At which biaxial strain in the (001) plane does AlGa2As3 (I-4m2) have a volume per atom of 24.459 Å³, within 0.040 Å³? Calculations with PBE in VASP provide the answer. The calculations can only be run at the following settings: 0, +1, +2 and +3 %.

A first calculation at +1 % yields 23.942 Å³. Our current result is too low. We know from physics that stretching a crystal usually gives it more volume. This points to +2 % as the next setting, and the calculation gives 24.196 Å³. A linear estimate based on the last two runs places the target at roughly +3.0 %. At +3 %, the closest setting we can use, the result is 24.442 Å³. Since this lies within the tolerance, no further runs are needed. In total the search took three runs.